**Ti2SiPb (P-6m2): solving for the biaxial strain in the (0001) plane that yields a given Fermi velocity**

At what biaxial strain in the (0001) plane does Ti2SiPb (P-6m2) reach a Fermi velocity of 2.84 ×10⁵ m/s, to within 0.02 ×10⁵ m/s? To find out, we run r2SCAN+rVV10 calculations in VASP 6.6.1 at several settings. The structures used here were relaxed beforehand with PBEsol. Calculations are possible at -1.5, -1, -0.5 and 0 %, and at no other settings.

At 0 %, the first calculation comes out at 2.93 ×10⁵ m/s.

With the first run at the end of the range already too high, every remaining candidate lies on one side. The workflow picks -0.5 % and obtains 2.83 ×10⁵ m/s.

That is close enough to 2.84 ×10⁵ m/s, and the search ends after two runs.